In this exercise, the biaxial strain in the (001) plane is varied until the minimum direct gap of BPO4 (I-4) lies within 0.007 eV of 7.947 eV. The minimum direct gap is calculated with PBE in GPAW 26.7.0. The settings that can be run are -3, -2, -1 and 0 %, and nothing in between.

A first calculation at −2 % yields 7.959 eV. The value is too high. One run alone does not tell the direction, so we try 0 % next and get 7.891 eV. Since the results at −2 % and 0 % lie on either side of the target, −1 % is tried next and gives 7.926 eV. Since 7.947 eV lies between the results for the adjacent settings −2 % and −1 %, and neither is within the tolerance, no available setting fits. The best we can report is −2 %, giving 7.959 eV. Linear interpolation between the two suggests about −1.6 %.

To summarise, the next table shows all of these runs in the order they were performed.

```
strain (%)  minimum direct gap (eV)
−2                            7.959
0                             7.891
−1                            7.926
```